The density of 15 crystals of space group Cmc2_1 is calculated one by one with SevenNet-l3i5 in SevenNet until one comes to 5.63 g/cm³ within 0.10 g/cm³. Known values of mean atomic mass for all candidates:

| candidate | mean atomic mass (u) |
|---|---|
| Ga2InSb3 | 103.3 |
| HfGeTe4 | 126.9 |
| BaSrZnP2 | 70.5 |
| Sc2AlN3 | 26.5 |
| Si2SnC3 | 35.2 |
| InB2N3 | 29.7 |
| Ti2N2O | 27.9 |
| CuGeO2 | 42.0 |
| ScTaO4 | 48.3 |
| TiTaO4 | 48.8 |
| ScB2N3 | 18.1 |
| ZrGeTe4 | 112.4 |
| SrMgF4 | 31.3 |
| Li2GeO3 | 22.4 |
| BaSrSnO4 | 58.2 |

Within crystals of space group Cmc2_1, earlier data link a higher mean atomic mass with a higher density in most cases. This guides the choice, and the rule is not applied beyond crystals of space group Cmc2_1.

TiTaO4 comes first and gives 6.43 g/cm³. Above target, so a lower mean atomic mass is needed. Sc2AlN3, at 26.5 u, gives 3.52 g/cm³. Linear estimate: a mean atomic mass of about 42.7 u. The nearest remaining candidate, CuGeO2 (42.0 u), gives 5.69 g/cm³. This crystal is the one sought, and the search ends after three runs.